Which of these 14 crystals that contain gold has a Young's modulus of 96.8 GPa, within 6.0 GPa? We calculate the Young's modulus one candidate at a time, using PBE in VASP 6.6.1. Earlier runs already give the mean nearest-neighbour distance for all candidates. See the table.

| candidate | mean nearest-neighbour distance (Å) |
|---|---|
| Be5Au (F-43m) | 2.2814 |
| AuPd (CsCl type) | 2.7874 |
| AuHg (NiAs type) | 2.8399 |
| ScAuHg2 (Heusler) | 2.9820 |
| InAu (rock salt) | 2.8779 |
| Li7AgAuN3 (R3m) | 2.0515 |
| KNaAu2 (P4/mmm) | 3.1560 |
| Ta3Au (Pm-3n) | 2.6968 |
| AuPt (R-3m) | 2.8481 |
| MgAuSn (half-Heusler) | 2.8190 |
| Li2AgAu (Heusler) | 2.7206 |
| La2ZnAu (P4/mmm) | 3.2684 |
| ScGaAu2S4 (P-3m1) | 2.3559 |
| Al5AuS8 (F-43m) | 2.3589 |

Earlier results for crystals that contain gold show that a larger mean nearest-neighbour distance mostly goes with a lower Young's modulus. This guides the choice. First candidate: ScGaAu2S4. Its Young's modulus is 55.8 GPa. Below target. Next candidate: Li7AgAuN3, whose mean nearest-neighbour distance is smaller at 2.0515 Å. Result: 96.0 GPa. This is the crystal in question, and the search is done.